The question for this part of the work was which of 10 films with (100) faces reaches an ionisation energy of 7.834 eV, within 0.100 eV. We answered it with HSE06@PBE calculations in GPAW, one candidate after another. Before these calculations, the crystal structures had been relaxed with PBEsol. Previous calculations provide the band gap for all candidates, which are summarised in the table that follows.

```json
[
  {"candidate": "CdSO4(100)", "crystal structure": "Pmn2_1", "film": "6.5 Å", "band gap (eV)": 4.9},
  {"candidate": "SiGeO4(100)", "crystal structure": "C2/m", "film": "13.1 Å", "band gap (eV)": 2.1},
  {"candidate": "Zn2HgTe2Se(100)", "crystal structure": "Imm2", "film": "6.4 Å", "band gap (eV)": 2.0},
  {"candidate": "ZrHfO4(100)", "crystal structure": "P2_1", "film": "10.1 Å", "band gap (eV)": 5.2},
  {"candidate": "Al5AsP4(100)", "crystal structure": "I-4", "film": "4.4 Å", "band gap (eV)": 0.7},
  {"candidate": "SrBrF(100)", "crystal structure": "P4/nmm", "film": "6.3 Å", "band gap (eV)": 4.9},
  {"candidate": "YNbO4(100)", "crystal structure": "P2_1", "film": "5.1 Å", "band gap (eV)": 4.5},
  {"candidate": "Al4GaAs5(100)", "crystal structure": "Imm2", "film": "6.0 Å", "band gap (eV)": 0.8},
  {"candidate": "GeO2(100)", "crystal structure": "rutile", "film": "6.6 Å", "band gap (eV)": 4.0},
  {"candidate": "AlGa2P3(100)", "crystal structure": "I-4m2", "film": "7.7 Å", "band gap (eV)": 2.0}
]
```

The selection was guided by the trend seen earlier for films with (100) faces, in which a larger band gap mostly comes with a higher ionisation energy.

For Al5AsP4(100), the first candidate, the ionisation energy turned out to be 5.526 eV. This is too low, so we turned next to a crystal with a larger band gap, namely GeO2(100), whose band gap is 4.0 eV. It gave 9.802 eV. A linear estimate from the latest two points places the target at a band gap of about 2.5 eV, and SiGeO4(100), whose band gap of 2.1 eV is closest among those left, gave 7.802 eV. This is the crystal that was sought, so the search ended here after three runs.